We want to find the biaxial strain in the (001) plane that brings the in-plane stress of FeS2 (Pnnm) to 3.235 GPa, within 0.700 GPa. The in-plane stress is calculated with PET-OMAD-S, using UPET 0.3.1. Only the settings -2, -1, +1 and +2 % can be used for the calculations.

A first run at -1 % gives -3.745 GPa. The value so far is too low. Since more stretching needs more tensile stress, the next run moves to +2 %, which gives 6.920 GPa. A straight line through the last two runs reaches the target at about +1.0 %. The nearest available setting is +1 %, which gives 3.615 GPa. At +1 %, the result is 3.615 GPa, which meets the target. The search took three runs.

For reference, all runs are collected in the following table in the order they were made.

```
strain (%)  in-plane stress (GPa)
-1                         -3.745
2                           6.920
1                           3.615
```